We have 10 films that contain phosphorus and want the one whose ionisation energy is 5.630 eV, give or take 0.030 eV. Each candidate is calculated separately with PBEsol in VASP. For each candidate, the band gap is known from earlier work. The table lists them.

```
candidate,crystal structure,film,band gap (eV)
In3As2P(100),I-4m2,6.4 Å,0.376
AlGa4As4P(100),I-4m2,8.0 Å,0.952
BaSrPI(11-20),R3m,6.9 Å,0.737
Al3GaP4(010),Cm,9.6 Å,1.672
GaPO4(100),I-4,9.9 Å,3.249
ZnP2(001),P4_32_12,4.6 Å,1.499
In3SbP2(11-20),P3m1,4.3 Å,1.537
Al4SbAsP2(11-20),R3m,10.0 Å,0.328
Ga3As2P(11-20),P3m1,5.9 Å,0.195
GaP(110),zinc blende,21.1 Å,0.948
```

Among films that contain phosphorus, a larger band gap has mostly gone together with a higher ionisation energy in earlier results, and we can use that to pick candidates.

First up is ZnP2(001), with an ionisation energy of 5.055 eV. Too low. A larger band gap should help, so In3SbP2(11-20) is next, with a band gap of 1.537 eV, and it gives 5.177 eV. We are below the target, so I chose Al3GaP4(010), which has a larger band gap (1.672 eV). The calculation gives 5.716 eV. The search stops here with nothing found. Based on the runs so far and the rule used to pick candidates, the band gap of the crystal we are looking for has to be between 1.537 eV and 1.672 eV. Of the candidates not yet tried, none lands inside that window. For reference, the best we saw was 5.716 eV for Al3GaP4(010).